### Finding the biaxial strain in the (11-20) plane that gives InFe2Rh3 (P-3m1) a desired mean nearest-neighbour distance

At which biaxial strain in the (11-20) plane does the mean nearest-neighbour distance of InFe2Rh3 (P-3m1) come to 2.562 Å, within 0.002 Å? We settle this by calculations with PBEsol in VASP 6.6.1. Calculations are available only at the following settings: -1, -0.5, 0, +0.5 and +1 %.

We begin at 0 % and obtain 2.575 Å. The value so far is too high. Since stretching a crystal usually moves its atoms apart, the next setting to try is -0.5 %, which gives 2.566 Å. Since the last step helped but fell short, we take a further step to -1 %, which gives 2.556 Å. Between -1 % and -0.5 % the result passes through 2.562 Å, but no available setting lies close enough to it. The best we can offer is -0.5 %, which gives 2.566 Å. If the results change linearly between the two settings, the target would be met at about -0.70 %.